### Screening crystals of space group Imm2 for a target band gap

This search examines 8 crystals of space group Imm2 for a band gap of 0.98 eV, with a tolerance of 0.10 eV. Each candidate is calculated individually with WC, using SIESTA 5.4.2. The geometries were taken from an earlier relaxation with r2SCAN.

For all candidates, the mean atomic mass is available in advance, as shown below.

| candidate | mean atomic mass (u) |
|---|---|
| LaSc3O6 | 37.0 |
| Nb2AsP | 72.9 |
| HfTi2VO8 | 37.8 |
| Ga5As3P2 | 63.5 |
| LaSc3Se6 | 74.8 |
| LaSc3S6 | 46.6 |
| In4Cu4Se7S | 81.1 |
| LaYAl2O6 | 37.8 |

For crystals of space group Imm2, earlier results indicate that the band gap is mostly smaller where the mean atomic mass is higher. This trend is used to choose the next candidate. Starting with LaSc3Se6, one obtains a band gap of 0.61 eV. This is too low, so a crystal with a lower mean atomic mass is taken next. The choice is Nb2AsP, with a mean atomic mass of 72.9 u, and it gives 0.00 eV. The result for Nb2AsP moved away from the target, contrary to the rule of thumb. The mean atomic mass is evidently not the only factor, and the search continues. Since the result is too low, the search moves to a lower mean atomic mass. The candidate LaSc3S6, whose mean atomic mass is 46.6 u, gives 0.90 eV. Accordingly, this is the crystal sought, and the search is concluded.